We want the share of C replaced by Si at which Ta3Nb2C5 (Immm) has a volume per atom of 15.8 Å³, to within 0.3 Å³, and we find it with optB88-vdW calculations in CP2K 2026.2. The possible settings are 0, 40, 60, 80 and 100 %. Runs at other values are not an option.

At 0 %, the first calculation comes out at 11.2 Å³. The opening run sat at one end of the range of settings, and its value was too low. With only one direction left to explore, we move to 40 %, which produces 13.6 Å³. A straight line through the last two runs reaches the target at about 77 %. The nearest available setting is 80 %, which gives 15.9 Å³. This is close enough to the target of 15.8 Å³, and the search stops.